Runs with PBE in the unnamed code determine at which thickness of a film with (11-20) faces the electron affinity of MgZnSe2 (R3m) equals 3.874 eV, within 0.030 eV. The search is limited to the settings 4.1, 8.3, 12.4 and 16.6 Å.

Starting at 4.1 Å, the calculation gives 3.386 eV.

Because the first run already sits at an extreme setting and its value is too low, the search can only move in one direction. The next run takes 12.4 Å and yields 3.885 eV.

This lies within the tolerance of the target, so the search ends here.